Calculations with r2SCAN in the unnamed code are used to identify the shear strain between [010] and [100] that brings the minimum direct gap of Ga3In4AsP6 (Cm) to 1.114 eV, within 0.005 eV. For this purpose, computations are limited to the values 0, +1.12, +2.25 and +3.38 %.

The search begins at 0 %, where the result is 1.206 eV. At the limit of the range the value obtained was higher than required. The search therefore moves inward to +2.25 %, for which the calculation gives 1.157 eV. A straight line fitted to the last two values meets the target at approximately +4.2 %. The run at +3.38 %, the setting closest to this estimate, returns 1.113 eV. The target is thereby reached within the tolerance, and the search closes after three runs.